**A crystal with a chosen ionisation energy among films that contain gallium**

Finding which of the 14 films that contain gallium has an ionisation energy of 4.751 eV, within 0.040 eV, meant calculating the candidates one after the other, which I did with PBEsol in GPAW 26.7.0. From earlier calculations, the mean nearest-neighbour distance of each candidate is already known, as the table below shows.

```
candidate           crystal structure    film  mean nearest-neighbour distance (Å)
AlGaS3(010)                        Cm   7.2 Å                               2.2674
GaAs(110)                 zinc blende  16.0 Å                               2.4534
AlGa3SbAs3(010)                    Cm   6.1 Å                               2.4802
Al2GaAs3(010)                    Imm2  18.1 Å                               2.4525
Ga3SbAs2(010)                    Imm2  18.5 Å                               2.4917
Ga5InAs6(010)                      Cm  18.2 Å                               2.4670
GaInS3(010)                        Cc  13.3 Å                               2.2965
Ga2GeS(110)                     I-42d  11.9 Å                               2.4145
LiGaS2(11-20)                    P3m1  15.2 Å                               2.2574
AlGaSbAs(11-20)                  P3m1   8.4 Å                               2.4948
Al2Ga2InAs5(11-20)                R3m   8.1 Å                               2.4634
Ga3In2As5(100)                     C2  18.5 Å                               2.5132
GaCuSeS(010)                       Cc   7.7 Å                               2.2769
GaAlAs2(010)                   Pmc2_1   6.9 Å                               2.4190
```

Since earlier results for films that contain gallium show that a larger mean nearest-neighbour distance mostly comes with a lower ionisation energy, I let this guide the choice.

The first candidate was AlGaSbAs(11-20), with an ionisation energy of 5.106 eV.

This was too high, which called for a larger mean nearest-neighbour distance. I chose Ga3In2As5(100) at 2.5132 Å, and the result was 4.771 eV.

That makes this crystal the one being looked for, and the search stops here.